I wanted to find the pressure at which Sc (hcp) has a lattice parameter a of 3.2934 Å, give or take 0.0090 Å, and used MACE-MPA-0 in MACE to get there. The only settings I can do runs at are 0, 1.5, 3 and 6 GPa.

I started at 6 GPa and got 3.1776 Å.

At this point the value is too low. Since pressure usually shortens the lattice parameters, I moved to 3 GPa, which gave 3.2326 Å.

The straight line through the last two results hits the target around -0.3 GPa. The closest setting is 0 GPa, and that gives 3.3152 Å.

The target lies between the results at 0 GPa and 3 GPa, so I tried 1.5 GPa, which is in between. It gives 3.2685 Å.

I ended up bracketing 3.2934 Å between 0 GPa and 1.5 GPa. These are adjacent settings and neither gets within the tolerance. Of the two, 0 GPa comes closest at 3.3152 Å, and linear interpolation puts the target at about 0.7 GPa.